Picking a crystal from crystals of space group Cc by its maximum zone-centre phonon frequency without LO shift

This page records a search among 11 crystals of space group Cc for a maximum zone-centre phonon frequency without LO shift of 388 cm⁻¹ (tolerance 20 cm⁻¹). Calculations were done one by one with SevenNet-0 in SevenNet 0.13.0.

For each candidate, the bulk modulus from earlier calculations is as follows.

```
candidate  bulk modulus (GPa)
InCuSeS                  52.5
AlCuSeS                  68.3
GaIn2P3                  61.8
TiSiN2O                 109.3
AlInO3                   84.8
Zr2SiN4                 150.4
Hf3Ge3N8                113.0
SiGeSnO6                 81.2
BaSrIn2O5                95.6
Hf2SiN4                 168.9
Ge3Sn3N8                120.5
```

Earlier results for crystals of space group Cc show that those with a higher bulk modulus mostly have a higher maximum zone-centre phonon frequency without LO shift. I used this to guide the choice.

The search starts at Hf2SiN4, whose maximum zone-centre phonon frequency without LO shift is 851 cm⁻¹.

Too high. I moved to BaSrIn2O5, whose bulk modulus is lower at 95.6 GPa, and got 601 cm⁻¹.

Above the target, so I went to a lower bulk modulus. AlCuSeS (68.3 GPa) gives 388 cm⁻¹.

This crystal fits the target within the tolerance, and I stopped the search after three runs.